Aim: the strain along [0001] under uniaxial stress that brings the uniaxial stress of Y2ScAlO6 (R-3) to −4.118 GPa, within 0.400 GPa. Method: LDA in CP2K 2026.2. The set of settings I can compute is fixed to -1.6, -0.8, +0.8 and +1.6 %, and no other setting can be checked.

My first calculation is at +1.6 %, with a result of 3.864 GPa. The result so far is too high. Since more stretching needs more tensile stress, I move to −0.8 %, which gives −2.074 GPa. Drawing a straight line through the last two runs puts the target at roughly −1.63 %. I take −1.6 %, the nearest available, and get −4.251 GPa. This is within the tolerance, so I stop here.